The question here is which of 8 crystals of space group F-43m that contain hydrogen has a minimum direct gap of 2.477 eV, within 0.030 eV. The minimum direct gap is calculated with G0W0@PBE in VASP, one candidate at a time. The atomic positions and cell shapes were taken from a prior relaxation with PBEsol.

For all candidates the mean atomic mass is already known. It is listed here.

\begin{tabular}{lr}
\hline
candidate & mean atomic mass (u) \\
\hline
MgFePbH6 & 32.60 \\
BaCdFeH6 & 34.63 \\
CaMgFeH6 & 14.03 \\
BaSrFeH6 & 31.87 \\
SrMgFeH6 & 19.31 \\
BaMgFeH6 & 24.84 \\
MgZnFeH6 & 16.84 \\
BaCaFeH6 & 26.59 \\
\hline
\end{tabular}

The choice is guided by what earlier results show for crystals of space group F-43m that contain hydrogen: where the mean atomic mass is higher, the minimum direct gap is mostly smaller.

The first candidate is CaMgFeH6, whose minimum direct gap comes out at 2.647 eV. Since the result exceeds the target, the next choice is SrMgFeH6, whose mean atomic mass of 19.31 u is higher. It yields 2.461 eV. This crystal is the one the search was for. It took two runs to find it.